# Which of the sheets that contain bismuth meets a target effective hole mass

Among 10 sheets that contain bismuth, one with an effective hole mass of 0.7 mₑ, within 0.1 mₑ, is sought. Each candidate gets a separate rev-vdW-DF2 calculation in VASP.

The minimum direct gap of every candidate is known from earlier calculations:

```
candidate           form  minimum direct gap (eV)
GeSnBi4Te8      2 layers                    0.551
ScGeBiTe4   single layer                    0.919
BiClO           2 layers                    3.129
GeBi2Te4        2 layers                    0.612
BiTeCl      single layer                    1.784
Bi3SbTe6        2 layers                    0.525
NbSn2BiO6       2 layers                    2.443
BiBr3       single layer                    3.080
BiSb3Te6        2 layers                    0.458
BiIO            2 layers                    1.819
```

For sheets that contain bismuth, earlier results show minimum direct gap and effective hole mass mostly rising together. A larger minimum direct gap therefore points to a larger effective hole mass.

For Bi3SbTe6, the first candidate, the effective hole mass comes out as 0.3 mₑ.

Since the result lies below the target, ScGeBiTe4 comes next, with a larger minimum direct gap of 0.919 eV. Its value is 0.4 mₑ.

The last two results, joined by a straight line, place the target at a minimum direct gap of about 2.101 eV. BiIO, at 1.819 eV, is nearest and gives 0.5 mₑ.

Below the target. Next is NbSn2BiO6, whose minimum direct gap is larger at 2.443 eV, giving 0.7 mₑ.

The search ends here. This crystal meets the target of 0.7 mₑ.